### The lattice parameter a of FeNiB (Ima2) as a function of pressure

Calculations with PET-OMat-S in UPET 0.3.1 are used to find the pressure at which the lattice parameter a of FeNiB (Ima2) comes to 4.2236 Å, to within 0.0050 Å. Calculations are available only at 0, 4, 8 and 16 GPa.

Starting at 0 GPa, the calculation gives 4.2523 Å. Pressure usually shortens the lattice parameters, as is known. As the value so far is too high, the search continues with 8 GPa, which produces 4.1984 Å. A linear estimate from the last two runs places the target at about 4.3 GPa. The run is made at 4 GPa, the nearest available setting, and gives 4.2242 Å. This satisfies the tolerance. The search therefore ends, having required three runs in total.